Crystals that contain calcium and the search for a wanted effective hole mass

Among 9 crystals that contain calcium, we seek an effective hole mass of 0.334 mₑ, allowing a deviation of 0.040 mₑ. Calculations with PBE in CP2K 2026.2 proceed one candidate at a time. We take the crystal structures from relaxations carried out beforehand with PBEsol.

The following table gives, for every candidate, the band gap known from earlier calculations.

```
candidate,structure,band gap (eV)
Ca4As2O,I4/mmm,1.177
CaZrTiPbO6,Pmm2,2.226
Ca5Br8Cl2,P4/n,4.502
SrCa3O4,R-3m,3.465
CaZn2As2,P-3m1,0.486
CaSc2ZrO6,P2_1/c,3.276
Ca2TaBiO6,Pmm2,1.496
Ca6TiO8,Fm-3m,3.504
Ca2CrHgS4,P4/mmm,0.354
```

Earlier calculations on crystals that contain calcium reveal a trend: the crystals with a larger band gap mostly show a larger effective hole mass as well. The search follows this trend.

A first calculation, for CaSc2ZrO6, returns 1.202 mₑ. Since the result exceeds the target, the next candidate has a smaller band gap. We take Ca4As2O (1.177 eV) and find 0.333 mₑ. The crystal therefore satisfies the condition, and the search stops here.